### Determination of the biaxial strain in the (001) plane at which Si2GeSn (Pmm2) attains a prescribed density

The aim is to find the biaxial strain in the (001) plane that brings the density of Si2GeSn (Pmm2) to 4.31 g/cm³, within 0.01 g/cm³. This is done by a sequence of calculations with LDA in VASP 6.6.1. The settings open to calculation are restricted to 0, +0.75, +1.5 and +2.25 %.

The search is begun at 0 %, where 4.38 g/cm³ is obtained. Because the current result is too high and stretching a crystal usually lowers its density, the search proceeds to +0.75 %. The value found there is 4.35 g/cm³. A linear estimate from the last two runs places the target at about +1.75 %. The run is therefore made at +1.5 %, the nearest available setting, and yields 4.31 g/cm³. This is within the tolerance, and the search ends.